The question considered here is the biaxial strain in the (0001) plane at which VMoN2 (P-3m1) attains a mean nearest-neighbour distance of 2.0948 Å, with a tolerance of 0.0030 Å. Calculations with WC, carried out in Quantum ESPRESSO, are used to answer it. Calculations are available only at -3, -1.5, 0, +1.5 and +3 %.

The first run, at 0 %, gives 2.0828 Å. The value obtained so far is too low. Since stretching a crystal usually moves its atoms apart, the next setting is +3 %, which gives 2.1091 Å.

The last two results, joined by a straight line, point to about +1.4 %. The nearest available setting is used, at +1.5 %, and gives 2.0957 Å. This is within the tolerance of the target, and the search ends here.

The runs described above are listed below in the order in which they were carried out.

```
strain (%)  mean nearest-neighbour distance (Å)
0                                        2.0828
3                                        2.1091
1.5                                      2.0957
```